### Finding the pressure at which Ti2AlAuO6 (Pmm2) reaches the wanted density

To see where the density of Ti2AlAuO6 (Pmm2) comes to 6.0 g/cm³ within 0.1 g/cm³, I varied the pressure and calculated each case with MACE-MPA-0 in MACE. Any run I do has to be at one of 0, 5, 10 and 15 GPa, as no other settings are possible.

At 0 GPa, the first result was 4.8 g/cm³.

The value so far was too low. Since pressure raises the density, I knew which side to go to, and the next run at 5 GPa gave 5.9 g/cm³. Close enough to the target, so I stopped here.